This search looks for the share of Si replaced by Sn that gives Si3Ge3N8 (R-3m) a mean nearest-neighbour distance of 1.881 Å. The tolerance is 0.010 Å. Each run uses PBE in GPAW. Settings are fixed in advance. They are 0, 33.3, 66.7 and 100 %, and runs are possible at these only.

First run: at 0 %, the value is 1.853 Å. No setting lies past the one used first. That first value was too low. The search can therefore move in one direction only. It moves to 66.7 %, which gives 1.986 Å. The target falls between the values at 0 % and 66.7 %. The next run goes in between, at 33.3 %. The result is 1.888 Å. That is close enough to 1.881 Å. No further runs are needed. Exactly 1.881 Å would lie at about 26.6 %. This follows from interpolation between the runs.